Here the biaxial strain in the (0001) plane serves as the setting to be tuned. The goal is a density of 5.889 g/cm³ for Sb2TeSeS (R3m), within 0.006 g/cm³, as calculated with PBE+D3(BJ) in VASP. Runs could be carried out at -0.75, 0, +0.75 and +1.5 % and at no other setting.

The initial setting is 0 %. It gives 5.971 g/cm³. It is known that stretching a crystal usually lowers its density. With the current value too high, this fixes the side on which the next setting lies. The run at +0.75 % gave 5.930 g/cm³. A linear estimate puts the target at roughly +1.50 %. The nearest setting, +1.5 %, gives 5.892 g/cm³. The target was 5.889 g/cm³, and this result lies within the tolerance. The search therefore ends.